At which pressure does the minimum direct gap of AgGaS2 (I-42d) reach 0.993 eV, within 0.008 eV? This is answered here by calculations with PBEsol in ABINIT. For reference, the available settings are 0, 1, 2 and 4 GPa, and no others.

A first run is made at 0 GPa. The result is 0.926 eV. Since the first run already used the outermost setting and fell short, only one side of the range is left to try. With 1 GPa, the value comes out at 0.969 eV.

The last two points define a straight line that meets the target at about 1.6 GPa. At 2 GPa, the closest available setting, the value is 1.011 eV. No setting meets the target of 0.993 eV. The neighbouring settings 1 GPa and 2 GPa give results on either side of it, and both fall outside the tolerance. Of these, 2 GPa comes closest at 1.011 eV. Interpolating linearly, the target would be reached at about 1.6 GPa.